# Reaching a set electron–phonon coupling constant in SnAs (rock salt) by varying the pressure

The question is which pressure gives SnAs (rock salt) an electron–phonon coupling constant of 0.458, to within 0.006. I answered it with r2SCAN calculations in the unnamed code. Runs are only available at 0, 1.5, 3 and 4.5 GPa.

The first run, at 0 GPa, gives 0.548.

The value from the first run, at the edge of the available settings, is too high. That leaves one direction only, and 1.5 GPa gives 0.494.

Drawing a straight line through the last two results gives about 2.5 GPa. At 3 GPa, the closest setting, the result is 0.455.

That is close enough, so the search stops after three runs.